## Using strain along [110] under uniaxial stress to adjust the transverse strain of Na2Te (antifluorite)

The goal is a transverse strain of -0.41 % for Na2Te (antifluorite), with a tolerance of 0.04 %. We vary the strain along [110] under uniaxial stress and calculate each case with PBEsol in VASP. The available settings are limited to -1.6, -0.8, +0.8 and +1.6 %. Other settings cannot be computed.

The search begins at +0.8 %, and this run gives -0.20 %. Here the result is too high. Since a crystal that is stretched in one direction usually shrinks across it, we can tell where to look rather than guess. The next run uses +1.6 %, and it yields -0.41 %. The result lies within the tolerance, so no further runs are needed.